Goal of this search: a volume per atom of 28.08 Å³ for Li3NbS4 (P-43m), with a tolerance of 0.06 Å³. The setting varied is biaxial strain in the (001) plane. Calculations use optB88-vdW in CP2K. Each run must use one of the listed settings. These are 0, +0.75, +1.5 and +2.25 %.

At 0 %, the first run gives 26.88 Å³.
We know that stretching a crystal usually gives it more volume. The current value is too low. This points to +1.5 % as the next setting. The result is 27.66 Å³.
Next comes a linear estimate. The last two runs point to about +2.31 %. At +2.25 %, the closest setting, the result is 28.05 Å³.
That is close enough to 28.08 Å³. The search stops after three runs.

For reference, every run is listed below in sequence.

| strain (%) | volume per atom (Å³) |
|---|---|
| 0 | 26.88 |
| 1.5 | 27.66 |
| 2.25 | 28.05 |